Here is how I found the pressure at which BaMg2Sb2 (P-3m1) has a mean nearest-neighbour distance of 3.0099 Å, to within 0.0040 Å. All runs were done with PET-OMat-S in UPET. The settings open to us are 0, 1.5, 3 and 4.5 GPa, and no other values can be run.

To begin with I tried 0 GPa, which gave 3.0419 Å. The value so far was too high, and since pressure usually brings the atoms closer together, the next setting had to lie on the side that corrects this. I chose 3 GPa, which gave 2.9825 Å.

From a linear estimate based on the last two runs, the target should lie near 1.6 GPa, so I went to the nearest available setting, 1.5 GPa, and got 3.0102 Å. Since this lies within the tolerance, the search was complete after three runs.